Among 12 crystals of space group Pmm2, one is to be found whose bulk modulus equals 136.7 GPa within a tolerance of 4.0 GPa. The candidates are calculated one after another, with PET-OMAD-S in UPET 0.3.1. Earlier calculations provide the volume per atom for every candidate, as given in the following table.

```
candidate   volume per atom (Å³)
AlGaSbN                   18.233
GaCu6Pb                   13.448
TaNbN2                    10.654
AlIn3Sb2PN                24.562
CdAg5Ge2                  17.294
Al4SbAs2N                 20.070
Al2CdAg5                  16.576
AlIn3SbAs3                28.347
HfVSiGe                   15.558
Ca3SbAs                   35.145
TiNbCu6                   12.694
In3BAs2P2                 22.487
```

Earlier results for crystals of space group Pmm2 show a tendency for a larger volume per atom to go with a lower bulk modulus, and this tendency guides the search.

The search is begun with In3BAs2P2, for which 68.8 GPa is obtained.

The value lies below the target. A candidate with a smaller volume per atom is therefore needed, and HfVSiGe, with 15.558 Å³, is calculated, giving 135.6 GPa.

This result is within the tolerance of the target, so the search among the crystals is complete.